Among 11 crystals of space group R-3 that contain oxygen, we look for a minimum direct gap of 4.933 eV within 0.100 eV, calculating one candidate after another with HSE06@PBE in GPAW. Before these calculations, all structures were relaxed with a different method, PBEsol.

The mean atomic masses of the candidates, known in advance, are:

```
candidate  mean atomic mass (u)
MgGeO3                     29.0
MgSnO3                     38.2
ZnSnO3                     46.4
BaSnO3                     60.8
MgSiO3                     20.1
HfAg2MoO6                  58.6
Ba2SrWO6                   64.2
KNbO3                      36.0
GePbB2O6                   39.7
In6WO12                    56.0
CaSnO3                     41.4
```

For crystals of space group R-3 that contain oxygen, earlier results link a higher mean atomic mass to a smaller minimum direct gap in most cases. Candidates are picked with this in mind. The first candidate is In6WO12, and its minimum direct gap comes out as 3.736 eV. This is too low, so the next candidate has a lower mean atomic mass: ZnSnO3, with 46.4 u. It gives 3.388 eV. The result for ZnSnO3 moved away from the target, against the rule of thumb, so the mean atomic mass is not all that counts. The search continues. Since the value is below the target, we turn to MgGeO3, with a lower mean atomic mass of 29.0 u. It returns 5.827 eV. The straight line through the last two results reaches the target at a mean atomic mass of about 35.4 u. Next is KNbO3, whose mean atomic mass of 36.0 u is nearest, and the result is 6.094 eV. Contrary to the rule of thumb, the result for KNbO3 is further from the target. So the mean atomic mass does not fully determine the outcome. The search goes on. To bring the value down, the next candidate has a higher mean atomic mass. This is CaSnO3 at 41.4 u, giving 4.994 eV. The result is close enough to 4.933 eV, and this crystal completes the search.